**The formation energy of AlGa2In2Sb5 (C222_1) as a function of share of Ga replaced by B**

We searched for the share of Ga replaced by B that brought the formation energy of AlGa2In2Sb5 (C222_1) to -0.07 eV/atom, to within 0.02 eV/atom, using PBEsol calculations in VASP 6.6.1. Only a fixed set of settings was available for the simulations: 0, 25, 50, 75 and 100 %.

The initial run was made at 75 % and gave 0.18 eV/atom. That was too high, and a single run could not show which way to go, so a second run followed at 50 %. It gave 0.09 eV/atom.

Fitting a straight line to the last two runs gave an estimate of about 6 %. The closest available setting was 0 %, and it yielded -0.08 eV/atom. That settled it. The result lay within the tolerance, and three runs had been enough.